This entry records a search among 15 crystals that contain cadmium for one with a formation energy of -1.771 eV/atom, to within 0.070 eV/atom. Candidates are calculated one after another using MACE-MPA-0 in MACE. The table below lists the mean nearest-neighbour distance of the candidates, taken from previous calculations.

```json
[
  {"candidate": "Sc2CdPbO6 (P-6m2)", "mean nearest-neighbour distance (Å)": 2.122},
  {"candidate": "MgZnCd2Te3Se (P1)", "mean nearest-neighbour distance (Å)": 2.644},
  {"candidate": "ZnBe3Cd2Te3Se3 (P31m)", "mean nearest-neighbour distance (Å)": 2.406},
  {"candidate": "MgZnCd2S2O2 (Amm2)", "mean nearest-neighbour distance (Å)": 2.152},
  {"candidate": "CdCu2SnSe2S2 (Fmm2)", "mean nearest-neighbour distance (Å)": 2.409},
  {"candidate": "TlCd3 (R-3m)", "mean nearest-neighbour distance (Å)": 3.163},
  {"candidate": "InCdS2Cl (P2/m)", "mean nearest-neighbour distance (Å)": 2.601},
  {"candidate": "Zn2CdTe3 (Cmc2_1)", "mean nearest-neighbour distance (Å)": 2.719},
  {"candidate": "CdCu2SiO4 (Ama2)", "mean nearest-neighbour distance (Å)": 1.830},
  {"candidate": "MgZn4CdS6 (C2)", "mean nearest-neighbour distance (Å)": 2.382},
  {"candidate": "Mg6ZnCdSe8 (C2/m)", "mean nearest-neighbour distance (Å)": 2.737},
  {"candidate": "ScInCdO4 (Imma)", "mean nearest-neighbour distance (Å)": 2.167},
  {"candidate": "Mg6Cd2Hg2TeSeS8 (Pm)", "mean nearest-neighbour distance (Å)": 2.522},
  {"candidate": "Mg3ZnCd4O8 (P1)", "mean nearest-neighbour distance (Å)": 2.051},
  {"candidate": "ZnCdTe2 (R3m)", "mean nearest-neighbour distance (Å)": 2.742}
]
```

Among crystals that contain cadmium, a larger mean nearest-neighbour distance has in earlier results mostly gone with a higher formation energy, and the selection is made accordingly. The search began with MgZnCd2Te3Se. Its formation energy came out as -0.636 eV/atom. As the value is too high, the search moved to a smaller mean nearest-neighbour distance, choosing Mg3ZnCd4O8 (2.051 Å). The calculation gave -1.788 eV/atom. The result matches the target of -1.771 eV/atom, so this is the crystal that was looked for. The search took two runs.